The candidates are 10 crystals that contain selenium. The goal is a mean nearest-neighbour distance of 2.509 Å, within 0.020 Å. We calculate the mean nearest-neighbour distance of one candidate after another, with PET-OMat-S in UPET 0.3.1. The mean atomic mass of each candidate is already known:

```
candidate            mean atomic mass (u)
ZnGa2Se4 (I-42m)                       74
Mg3HgTe2Se2 (Pmmm)                     86
Cu3AsSe4 (P-43m)                       73
Sc2MnSe4 (spinel)                      66
InAgSe2 (P3m1)                         95
Ga2Se2S (Imm2)                         66
Ag2Se (P2_1/c)                         98
Bi3SbTe5Se (Cm)                       147
RbSr3AsSe2 (P4/mmm)                    83
Cu3TeSe (P4mm)                         79
```

Earlier results for crystals that contain selenium help here. In these, the mean nearest-neighbour distance is mostly larger when the mean atomic mass is higher. The first candidate is Ga2Se2S. Its mean nearest-neighbour distance comes out as 2.329 Å. The result is below the target. We pick a crystal with a higher mean atomic mass. This is RbSr3AsSe2, at 83 u. It gives 3.102 Å. Linear estimate for the mean atomic mass: about 70 u. Nearest remaining candidate: Cu3AsSe4, with 73 u. Result: 2.416 Å. A linear estimate from the last two results gives a mean atomic mass of about 74 u. The closest remaining candidate is ZnGa2Se4 (74 u). Its result is 2.467 Å. The value is too low. A higher mean atomic mass should help, so we try Cu3TeSe (79 u). It gives 2.513 Å. The result meets 2.509 Å. This is the crystal we sought, found after five runs.